Finding the share of Al replaced by Sc at which MgZnAl4O8 (F-43m) reaches a set mean nearest-neighbour distance

The question is at which share of Al replaced by Sc the mean nearest-neighbour distance of MgZnAl4O8 (F-43m) comes to 2.05 Å, within 0.01 Å. The runs use PBEsol in VASP 6.6.1. The available settings are 0, 25, 50, 75 and 100 %. No other setting can be run.

At 50 %, the first run gives 1.96 Å. The value so far is too low. A second run follows at 25 %, to see which way to go. Result: 1.94 Å. Wrong direction. Next run on the other side, at 75 %: 1.99 Å. The direction was right. The next run is at 100 %, further along. Result: 2.04 Å. This lies within the tolerance. The search is complete after four runs.